## Finding the biaxial strain in the (001) plane that gives Ti2TaMo3 (Cmmm) a target density

Calculations with PBEsol in VASP are used to find out at which biaxial strain in the (001) plane the density of Ti2TaMo3 (Cmmm) equals 9.80 g/cm³, to within 0.02 g/cm³. Only the settings -2, -1, 0, +1 and +2 % can be computed.

Starting at 0 %, the calculation returns 9.92 g/cm³. The current result is too high. Since stretching a crystal usually lowers its density, the next setting is chosen on the side that corrects this, which is +1 %. It gives 9.83 g/cm³. The last step went the right way but not far enough, so the next run is at +2 %, further on. It gives 9.75 g/cm³. Since +1 % and +2 % are neighbours among the available settings and their results bracket 9.80 g/cm³ without either being within the tolerance, no setting satisfies the search. The best available is +1 %, at 9.83 g/cm³. Linear interpolation gives about +1.4 % for the target.